The maximum zone-centre phonon frequency without LO shift of Si4Ge3Sn (Pmm2) depends on the biaxial strain in the (010) plane. We look for the biaxial strain in the (010) plane that gives 407.3 cm⁻¹, within 1.0 cm⁻¹. For this we run r2SCAN calculations in GPAW 26.7.0. The calculations can be done only at 0, +1.5, +3 and +4.5 %.

We start at +1.5 %. The result is 399.0 cm⁻¹. The value is too low. To find the direction, we try +3 %. This gives 392.6 cm⁻¹. By a straight line through the last two points, the target lies at about -0.4 %. We run at 0 %, the nearest setting. This gives 406.9 cm⁻¹. The result agrees with 407.3 cm⁻¹ within the tolerance. The search ends after three runs.